# Effective hole mass of ZnCd4Se2S3 (Imm2) and the share of Cd replaced by Mg required for a given value

Which share of Cd replaced by Mg gives ZnCd4Se2S3 (Imm2) an effective hole mass of 0.87 mₑ, to a tolerance of 0.02 mₑ? Runs with r2SCAN in VASP settle the question. The available runs are limited to the settings 0, 37.5, 50, 87.5 and 100 %.

The search begins at 87.5 %, which gives 0.82 mₑ.

With the value too low and only one run available, the direction is unknown, and a second run at 50 % returns 0.74 mₑ.

The previous step led away from the target. Reversing direction, a run at 100 % yields 0.88 mₑ.

That result lies within the tolerance, and the search is complete.